The question is which of 12 crystals that contain beryllium has a Grüneisen parameter of 1.03, within 0.04. The Grüneisen parameter is calculated with PET-OMAD-S in UPET 0.3.1, one candidate at a time.

Earlier calculations give the bulk modulus of each candidate, listed in the table below.

| candidate | structure | bulk modulus (GPa) |
|---|---|---|
| BeRh | CsCl type | 208 |
| BeNi | CsCl type | 178 |
| BeSO4 | I-4 | 32 |
| Be5Pd | F-43m | 146 |
| Be2TeSe | I-42d | 68 |
| TiBeSi | P6_3/mmc | 126 |
| BeAlNi2 | Heusler | 168 |
| Zn3BeSe4 | P-43m | 65 |
| BeTe | wurtzite | 59 |
| HfBeSi | P6_3/mmc | 144 |
| ZnBe3Te4 | P-43m | 55 |
| BeSnAs2 | I-42d | 63 |

For crystals that contain beryllium, earlier results link a higher bulk modulus with a larger Grüneisen parameter in most cases, which indicates where to look next.

1. The search opens with BeSnAs2, at 0.62.
2. A value that is too low calls for a higher bulk modulus, so TiBeSi, whose bulk modulus is 126 GPa, is calculated next, giving 1.04.

The search therefore ends here, with this crystal as the one sought.